## Tuning the mean nearest-neighbour distance of CsLiSnN2 (P-4m2) by biaxial strain in the (001) plane

This search finds the biaxial strain in the (001) plane that brings the mean nearest-neighbour distance of CsLiSnN2 (P-4m2) to 2.3053 Å, with a tolerance of 0.0006 Å. All runs were done with PBEsol in ABINIT. Keep in mind that the calculations are available at -0.5, 0, +0.5 and +1 % and at no other settings.

Run 1 is at +1 % and yields 2.3089 Å. At this point the result is too high. It is known that stretching a crystal usually moves its atoms apart. Following that, the next run uses 0 %, and the value there is 2.3013 Å. A straight line through the last two runs reaches the target at about +0.53 %. The nearest available setting is +0.5 %, which gives 2.3051 Å. This is acceptably close to the target of 2.3053 Å, so the search is complete.

The runs described above are listed here in the order in which they were carried out.

```
strain (%)	mean nearest-neighbour distance (Å)
1	2.3089
0	2.3013
0.5	2.3051
```